At what biaxial strain in the (10-10) plane does the volume per atom of MgHgSe2 (R3m) reach 26.991 Å³ within 0.050 Å³? Runs with LDA in VASP settle this. Calculations are available only at -2, -1, 0, +1 and +2 %, so the answer must be chosen from these settings.

The search begins at 0 % with a value of 26.750 Å³.

The value so far is too low. Since stretching a crystal usually gives it more volume, the next run uses +1 %, which gives 26.983 Å³.

With this result inside the tolerance, the search stops.